A target density of 12.15 g/cm³, with a tolerance of 0.01 g/cm³, is set for TaMn2 (P6_3/mmc). The required biaxial strain in the (0001) plane is located by calculations with CHGNet 0.3.0 in the chgnet package. No settings other than -1.6, -0.8, 0, +0.8 and +1.6 % can be used for runs.

A value of 12.28 g/cm³ results from the initial run at 0 %.
Because stretching a crystal usually lowers its density, and the value so far is too high, the search was moved to +0.8 %. A value of 12.22 g/cm³ was found.
A straight-line estimate through the last two points gives about +1.73 %. The nearest available setting is +1.6 %, and it yields 12.15 g/cm³.
The target of 12.15 g/cm³ is thereby met within the tolerance. No further runs are needed.

The runs described above are collected in the following table in chronological order.

```
strain (%),density (g/cm³)
0,12.28
0.8,12.22
1.6,12.15
```